We want the pressure of ZnS (zinc blende) to be -1.09 GPa, within 0.10 GPa, and vary the biaxial strain in the plane normal to [001] to get there. The calculations use PBE in the unnamed code. Possible runs are restricted to the settings -2, -1.5, -1, -0.5, +0.5, +1, +1.5, +2, +2.5 and +3 %.

Run 1 is at -0.5 %. It gives 0.30 GPa. Current value: too high. Because stretching a crystal lowers the pressure in it, the search moves toward +1 %. Result: -0.57 GPa. A straight line through the last two runs reaches the target at about +1.90 %. The nearest available setting is +2 %, which gives -1.11 GPa. This is within the tolerance, so the search stops here.